# CuAu (P4/mmm): solving for the pressure that yields a given change in volume per atom

We want to find the pressure at which CuAu (P4/mmm) has a change in volume per atom of -6.0 %, give or take 0.2 %. The runs use r2SCAN in VASP 6.6.1. Only the following settings are available for runs: 3, 6, 9 and 12 GPa.

We start at 6 GPa and get -3.4 %. That is too high, and one run does not tell us which way to go, so we try 3 GPa next. It gives -1.8 %. The last two results, joined by a straight line, point to about 10.9 GPa. Running at the nearest available setting, 12 GPa, gives -6.1 %. This meets the target within the tolerance. The search took three runs in total.

The runs described above are collected below in the order they were made.

```
pressure (GPa)  change in volume (%)
6                               -3.4
3                               -1.8
12                              -6.1
```